**Finding the share of Te replaced by S that gives Sb4Te3Se3 (C2/m) the wanted volume per atom**

The goal is a volume per atom of 28.641 Å³ for Sb4Te3Se3 (C2/m), within 0.200 Å³. We vary the share of Te replaced by S and calculate each setting with PET-MAD-S 1.6+D3(BJ) in UPET. We pick the answer from 0, 33.3, 66.7 and 100 %, because those are the only settings we can run.

We start at 0 % and get 30.382 Å³.

Our first run sits at an extreme setting, and its value comes out too high. Only settings on one side remain, so we try 66.7 % next, which gives 27.209 Å³.

Fitting a straight line to the last two runs puts the target near 37 %. We take 33.3 %, the closest setting, which yields 28.603 Å³.

That is close enough to the target of 28.641 Å³, and the search ends.